This memo tracks a search: for WMoS4 (P-6m2), what biaxial strain in the (0001) plane brings the band gap to 0.792 eV within 0.010 eV? Each run uses LDA (VWN) in FLEUR MaX-R8.1. Structural relaxation was done separately and earlier, with PBE+D3(BJ). Keep in mind that the calculations can only be done at -2.4, -1.2, 0, +1.2 and +2.4 %.

First up is +1.2 %, giving 0.705 eV. Since the result is too low and a single run gives no direction, we add a run at +2.4 %, which gives 0.488 eV.

The step took us further from the target, so next is 0 %, on the opposite side. It comes out at 0.730 eV. The last step went the right way but not far enough, so we go further, to -2.4 %. It gives 0.788 eV. That is inside the tolerance, so the search stops here after four runs.